Reaching a target transverse strain in Li2MgPbP2O8 (P-3) through the strain along [11-20] under uniaxial stress

The question is at which strain along [11-20] under uniaxial stress the transverse strain of Li2MgPbP2O8 (P-3) reaches −0.41 %, within 0.05 %. I answered it with PBE calculations in Quantum ESPRESSO 7.5. We can run the calculations at -1.6, -0.8, +0.8 and +1.6 % and at no other setting.

Starting at −0.8 %, the result is 0.23 %.

So far the value is too high. The next setting follows from the fact that a crystal that is stretched in one direction usually shrinks across it, which points to +1.6 %. Its result is −0.44 %.

That meets the target within the tolerance, and the search ends there.